# Band gap of SnPbSeS (single layer) as a function of biaxial strain in its plane

At which biaxial strain in its plane does the band gap of SnPbSeS (single layer) come to 1.716 eV, within 0.010 eV? Runs with HSE06@PBE in GPAW were made to find out. Relaxation of the structures had been done with LDA, ahead of the calculations listed here. No runs were possible between or beyond the listed settings, which were -1.5, -0.75, 0, +0.75 and +1.5 %.

The first run, at 0 %, gave 1.660 eV. The result fell short of the target, but a single run gave no direction. A second run at −1.5 % gave 1.602 eV. A straight line through the last two runs reached the target at about +1.45 %. The nearest setting available, +1.5 %, gave 1.794 eV. With the target between the values at 0 % and +1.5 %, the next run was placed at +0.75 %. It gave 1.721 eV. The result fell within the tolerance, and no further runs were needed. By interpolation, 1.716 eV itself corresponded to about +0.689 %.